**Tuning the density of ScTaO4 (Cmc2_1) by biaxial strain in the (100) plane**

I now ask what biaxial strain in the (100) plane brings the density of ScTaO4 (Cmc2_1) to 6.213 g/cm³, allowing a tolerance of 0.010 g/cm³. To find out, I carried out a series of PBE calculations in Quantum ESPRESSO. The available data are limited to the settings -0.8, 0, +0.8 and +1.6 %.

The run at 0 %, with which I began, gives 6.143 g/cm³.

It is known that stretching a crystal usually lowers its density. With the current value too low, this points me towards -0.8 %, where the result is 6.211 g/cm³. This meets the target of 6.213 g/cm³ within the tolerance, which concludes the search.